### Minimum direct gap screening across crystals that contain barium

Sought: a crystal, out of 11 crystals that contain barium, whose minimum direct gap is within 0.20 eV of 1.16 eV. Method: PBE+D4. Program: CP2K. One candidate per run. Structures: relaxed with PBEsol prior to the calculations reported here.

For all candidates the mean atomic mass is available in advance, as listed below.

| candidate | structure | mean atomic mass (u) |
|---|---|---|
| BaAlAsO3F2 | P-62c | 40.65 |
| Ba2ZnAs2 | Ibam | 97.98 |
| Ba2SiO4 | Pnma | 52.39 |
| BaCu2S2 | I4/mmm | 65.71 |
| BaAlBO3F2 | P-62c | 32.64 |
| BaMg2As2 | P-3m1 | 67.16 |
| BaAlGaO3F2 | P-62c | 40.00 |
| Ba2ZnSb2 | Ibam | 116.71 |
| Ba2CaB2O6 | C2/m | 39.30 |
| BaCa2S3 | P-3m1 | 52.28 |
| BaAlPO3F2 | P-62c | 35.16 |

Earlier results for crystals that contain barium show that those with a higher mean atomic mass mostly have a smaller minimum direct gap. This guides the choice of candidates.

Starting with BaAlBO3F2 gives 6.62 eV.

Too high. Moving to a higher mean atomic mass, Ba2ZnAs2 (97.98 u) is calculated next and gives 0.68 eV.

The result is too low. BaMg2As2, with a lower mean atomic mass of 67.16 u, follows and gives 1.50 eV.

The closest result was that of BaMg2As2, 1.50 eV. By the computed values and the search rule, the wanted mean atomic mass lies between 67.16 u and 97.98 u. The list of untried candidates contains none in this range, and the search ends here without a match.